## Searching crystals of space group Fm-3m for a given longitudinal speed of sound

Among 15 crystals of space group Fm-3m, which one has a longitudinal speed of sound of 2.05 km/s to within 0.20 km/s? I find out by calculating candidates one by one with MACE-MPA-0, in MACE 0.3.16.

Each candidate's mean atomic mass is given below. These values are known before the search starts.

```
candidate,mean atomic mass (u)
Mn6AlGaC2,45.0
LiRePb2O6,70.4
HfTaPb2O6,87.0
Cs2NaMoF6,49.9
Ni7Au,76.0
NaScZr2O6,34.6
NaSr2BrO6,37.4
HfNbPb2O6,78.2
TaNbCo6,78.4
Fe3Co,56.6
CaGe2PbO6,48.9
RuMo3,97.2
K2TaI6,113.4
Cs2HfCl6,73.0
NaZr2BiO6,51.0
```

Among crystals of space group Fm-3m, a higher mean atomic mass has mostly gone with a lower longitudinal speed of sound in earlier results. I let this guide which candidate to try. Beginning with NaZr2BiO6, I get 6.45 km/s. Since the result lies above the target, I choose a candidate with a higher mean atomic mass. It is K2TaI6 (113.4 u), and the result is 2.08 km/s. The search is complete after two runs, since this is the crystal sought.